# Finding the biaxial strain in the (11-20) plane that gives AlW2N (P6_3/mmc) a wanted density

Question: what biaxial strain in the (11-20) plane gives AlW2N (P6_3/mmc) a density of 13.425 g/cm³, within 0.020 g/cm³? Runs at several settings with PBE in the unnamed plane-wave code answer it. The available settings are -3, -2, -1 and 0 %. Runs at other values are not possible.

We start at 0 % and obtain 13.085 g/cm³. The value so far is too low. Since stretching a crystal usually lowers its density, the next setting should lie on the side that corrects this, so the next run uses -2 %. It gives 13.313 g/cm³. Drawing a straight line through the last two points puts the target near -3.0 %. We run at -3 %, the closest setting, and get 13.426 g/cm³. Since this lies within the tolerance, the setting is accepted and the search ends.